**Finding the biaxial strain in the (0001) plane that gives LiNbO3 (R-3c) a wanted strain normal to the plane**

We want the strain normal to the plane of LiNbO3 (R-3c) to be -0.42 %, within 0.08 %, and vary the biaxial strain in the (0001) plane to get there. The calculations use PET-MAD-S 1.6 in UPET. The available settings are -1, -0.5, +0.5 and +1 %. Runs at other values are not possible.

Starting at -1 %, the value comes out as 0.81 %.
Current value: too high. Because a crystal that is stretched in a plane usually gets thinner across it, the search moves toward +0.5 %. Result: -0.38 %.
Since this lies within the tolerance, the setting is accepted and the search ends.